# Target basal-plane phonon-limited resistivity at 300 K: a search among crystals that contain palladium

Target: a basal-plane phonon-limited resistivity at 300 K of 19.30 μΩ cm, within 0.70 μΩ cm, among 14 crystals that contain palladium. Candidates are calculated sequentially with PBEsol in the unnamed code. Earlier calculations give the following values of Drude plasma energy for the candidates.

| candidate | structure | Drude plasma energy (eV) |
|---|---|---|
| Zr2PdSb3 | P-4m2 | 3.75 |
| CuPdSn2 | P-3m1 | 7.29 |
| Hf2Al3Pd | R-3m | 3.60 |
| Ta3Pd2 | I4/mmm | 5.12 |
| V3Pd2 | I4/mmm | 4.57 |
| PdIrO2 | R-3m | 2.95 |
| SrPdAs | P6_3/mmc | 4.63 |
| PdPtTe4 | P-3m1 | 5.23 |
| InAu2Pd | I-4m2 | 7.15 |
| AuPdSn2 | P-3m1 | 6.89 |
| AgPdSn2 | P-3m1 | 7.01 |
| CaPd2P2 | I4/mmm | 5.08 |
| InAuPd2Sn | P3m1 | 6.07 |
| AgAuPd2Sn2 | P-3m1 | 5.98 |

The choice of candidate is guided by earlier results for crystals that contain palladium: in these, the Drude plasma energy and basal-plane phonon-limited resistivity at 300 K mostly move in opposite directions, so a higher Drude plasma energy points to a lower basal-plane phonon-limited resistivity at 300 K.

For the first candidate, AgPdSn2, the result is 10.05 μΩ cm. As the value falls short of the target, a crystal with a lower Drude plasma energy is chosen next. This is AgAuPd2Sn2, at 5.98 eV, and the result is 19.39 μΩ cm. That matches the target within the tolerance, and the search stops.